### Crystals that contain tantalum screened for a target maximum zone-centre phonon frequency without LO shift

The aim is to identify, among 11 crystals that contain tantalum, one whose maximum zone-centre phonon frequency without LO shift equals 239 cm⁻¹ within 10 cm⁻¹. Each candidate is calculated separately in the unnamed code using PBEsol.

For each candidate, the volume per atom is available from earlier work and appears in the table below.

| candidate | volume per atom (Å³) |
|---|---|
| ZrTaCo4Si4 (Cmmm) | 12.75 |
| TaNbAl6 (Cmmm) | 15.62 |
| Ti2TaNbRu4 (P4/mmm) | 14.83 |
| TaAl2W (P4/mmm) | 15.72 |
| Ta3Pd (Pm-3n) | 16.92 |
| TaIrGe (half-Heusler) | 17.66 |
| TiTaW2 (P2/m) | 16.10 |
| TaWN2 (Pmm2) | 10.33 |
| TiTaC (P3m1) | 13.13 |
| TiTaRe2 (P4mm) | 15.40 |
| TaNbW2 (F-43m) | 16.46 |

Previous results for crystals that contain tantalum suggest that the maximum zone-centre phonon frequency without LO shift is mostly lower when the volume per atom is larger, and the candidates are chosen accordingly. The first candidate is TiTaC, whose maximum zone-centre phonon frequency without LO shift comes out as 645 cm⁻¹. With the value too high, TaIrGe is chosen next for its larger volume per atom of 17.66 Å³. The calculation returns 209 cm⁻¹. A straight line through the last two results puts the target at a volume per atom of about 17.35 Å³. Among the remaining candidates, Ta3Pd comes nearest, with 16.92 Å³, and it gives 246 cm⁻¹. The result is within the tolerance, and the search ends with this crystal.